The question is which pressure gives CsNaS (P4/nmm) a lattice parameter a of 4.6771 Å, with a tolerance of 0.0050 Å. PBEsol calculations in VASP 6.6.1 settle it. The available settings are 0, 0.5, 1 and 1.5 GPa. No other setting can be run.

The search begins at 1.5 GPa, with a result of 4.6519 Å.

It is known that pressure usually shortens the lattice parameters. Because the current value is too low, the next run used 0.5 GPa and obtained 4.7107 Å.

By a straight line through the last two runs, the target lies at about 1.07 GPa. Taking the nearest setting, 1 GPa, the result is 4.6800 Å.

This is within the tolerance. The search is complete after three runs.